At which biaxial strain in the (0001) plane does the mean nearest-neighbour distance of Sn3TeSe5 (R3) come to 2.726 Å, within 0.002 Å? Calculations with r2SCAN+rVV10 in the unnamed code answer this. Runs are available only at the following settings: -1.5, -0.75, 0, +0.75 and +1.5 %.

Starting at 0 %, the calculation gives 2.733 Å.

So far the result is too high. It is known that stretching a crystal usually moves its atoms apart, which points the search toward -0.75 %. That run gives 2.726 Å. That falls within the tolerance, which completes the search in two runs.